The biaxial strain in the (0001) plane at which Ga2TeSe (R3m) reaches a target volume per atom

At which biaxial strain in the (0001) plane does the volume per atom of Ga2TeSe (R3m) come to 26.148 Å³, within 0.060 Å³? Calculations with LDA, run in CP2K, are used to find out. Results can only be obtained for -3.6, -2.4, -1.2 and 0 %.

A first run at 0 % yields 26.490 Å³. At this stage the result is too high. It is known that stretching a crystal usually gives it more volume, so the search moved to -2.4 %, which gave 25.743 Å³.

The last two runs, joined by a straight line, reach the target at approximately -1.1 %. The next run is therefore at -1.2 %, which gives 26.122 Å³. This lies within the tolerance, so the search ends here.

All runs described above are listed below in the order in which they were carried out.

| strain (%) | volume per atom (Å³) |
|---|---|
| 0 | 26.490 |
| -2.4 | 25.743 |
| -1.2 | 26.122 |